## Reaching a set band gap in MoSeS (P-3m1) by changing the biaxial strain in the (0001) plane

The question is at which biaxial strain in the (0001) plane the band gap of MoSeS (P-3m1) reaches 0.579 eV, within 0.010 eV. We answer it with PBE+D3(BJ) calculations in VASP 6.6.1. Only 0, +1.2, +2.4 and +3.6 % are possible settings for a run here.

The first run, at +2.4 %, gives 0.534 eV. This is below the target, and one run is not enough to know which way to move. At +3.6 % the result is 0.364 eV. The last step moved away from the target. At 0 %, on the opposite side, we get 0.573 eV. That is within the tolerance, so the search stops here.